Target: a minimum direct gap of 1.330 eV for Ca2ScNbO6 (P4/mmm), within 0.004 eV, set by pressure. Runs use PBEsol in FLEUR MaX-R8.1. Settings other than 0, 1.5, 3 and 4.5 GPa are not available.

First run: 0 GPa, with 1.411 eV.

Since the first run, at an extreme setting, came out too high, only the settings on one side remain. Setting 1.5 GPa follows and gives 1.383 eV.

A linear estimate from the last two runs puts the target near 4.3 GPa. The closest setting available is 4.5 GPa, which gives 1.329 eV.

This meets the target within the tolerance, and no further runs are needed.

The runs above are tabulated in the order made.

```
pressure (GPa)  minimum direct gap (eV)
0                                 1.411
1.5                               1.383
4.5                               1.329
```